**Finding the pressure that sets the lattice parameter b of TiNi2RuSi8 (Cmmm)**

The lattice parameter b of TiNi2RuSi8 (Cmmm) should come to 13.0189 Å, give or take 0.0100 Å. We vary the pressure and compute the lattice parameter b with PBEsol in VASP. We can only run the calculations at 0, 4, 8, 12 and 16 GPa.

First run: 16 GPa, giving 12.8062 Å.

Because pressure usually shortens the lattice parameters, a result that is too low calls for a move toward 12 GPa. That run gives 12.8702 Å.

From the last two runs, a straight line hits the target at roughly 2.7 GPa. At 4 GPa, the closest setting, the result is 13.0152 Å.

This meets the target: 4 GPa gives 13.0152 Å. The search took three runs.